**Adjustment of biaxial strain in the (001) plane to reach the required basal-plane product of resistivity and mean free path of V (bcc)**

At which biaxial strain in the (001) plane does the basal-plane product of resistivity and mean free path of V (bcc) come to 3.41 ×10⁻¹⁶ Ω m², within 0.01 ×10⁻¹⁶ Ω m²? Calculations with PBE in SIESTA 5.4.2 answer this. The crystal structures were relaxed beforehand with a different method, PBEsol. The set of permitted settings is -1, -0.5, +0.5 and +1 %. Runs outside this set are not possible.

At -0.5 %, the first result is 3.36 ×10⁻¹⁶ Ω m².

The value is too low, and the direction of change is not yet known. A second run at +1 % gives 3.46 ×10⁻¹⁶ Ω m².

The last two runs, joined by a straight line, give an estimate of about +0.25 %. The next run is at +0.5 %, the nearest setting available, and gives 3.42 ×10⁻¹⁶ Ω m².

This satisfies the tolerance, so no further runs are needed. Total: three runs.